The transverse strain of Al3GaO6 (R3) was to be brought to -0.23 %, within 0.05 %, by choosing the strain along [11-20] under uniaxial stress. Each run used PBEsol in VASP. Runs were possible only at -2, -1, +1 and +2 %.

A first calculation at -2 % returned 0.55 %. It is known that a crystal that is stretched in one direction usually shrinks across it. Because the current value was too high, -1 % was chosen next. It gave 0.26 %. The last two results, joined by a straight line, pointed to about +0.7 %. The nearest setting was +1 %, which gave -0.25 %. The result fell inside the tolerance, so no further runs were made. The search took three runs.